The question is at which uniaxial strain along z the volume per atom of Si (diamond) reaches 20.74 Å³, within 0.02 Å³. Calculations with r2SCAN in the unnamed plane-wave code are used to answer it. No settings other than 0, +0.5, +1, +1.5, +2, +2.5 and +3 % can be run.

At 0 %, the first calculation gives 20.17 Å³.

The value so far is too low. It is known that stretching a crystal usually gives it more volume. The next run therefore uses +1.5 %, which gives 20.47 Å³.

The last two runs define a straight line that meets the target at roughly +2.85 %. The setting +3 % lies closest to this. It gives 20.78 Å³.

The target lies between the results at +1.5 % and +3 %. The next run is therefore at +2.5 %, between the two. It gives 20.68 Å³.

A linear interpolation between the results for +2.5 % and +3 % reaches the target of 20.74 Å³ at about +2.80 %. That point lies between two available settings. Neither of them meets the tolerance. The closest result is 20.78 Å³, for +3 %.

For reference, the runs are listed below. The order follows the sequence of the calculations.

| strain (%) | volume per atom (Å³) |
|---|---|
| 0 | 20.17 |
| 1.5 | 20.47 |
| 3 | 20.78 |
| 2.5 | 20.68 |